Using PBE in VASP 6.6.1, I searched for the pressure at which Si2GeSn (P3m1) has a mean nearest-neighbour distance of 2.408 Å, to within 0.002 Å. The available runs cover 0, 1, 2 and 4 GPa and nothing in between.

I start at 0 GPa and get 2.452 Å.

At this point the value was too high, and it is known that pressure usually brings the atoms closer together. Following that, I tried 2 GPa, which gave 2.429 Å.

By a linear estimate from the last two runs, the target lies near 3.8 GPa. I run the closest available setting, 4 GPa, and get 2.409 Å.

That is within the tolerance, so I ended the search here after three runs.